# Locating the biaxial strain in the (010) plane at which NiCu2Pt (C2/m) attains a prescribed volume per atom

Calculations with PET-OMat-S in UPET 0.3.1 are used to determine the biaxial strain in the (010) plane at which NiCu2Pt (C2/m) attains a volume per atom of 12.8 Å³, to within 0.1 Å³. Runs are possible at no settings other than -1.5, 0, +1.5 and +3 %, so the question can be answered only to within the spacing of this set.

The search opens with a run at 0 %, which gives 12.6 Å³.

It is known that stretching a crystal usually gives it more volume. With the current value too low, this fixes the side on which the search must continue, and the run with +1.5 % returned 12.8 Å³. The value is within the tolerance, so the search stops at this point.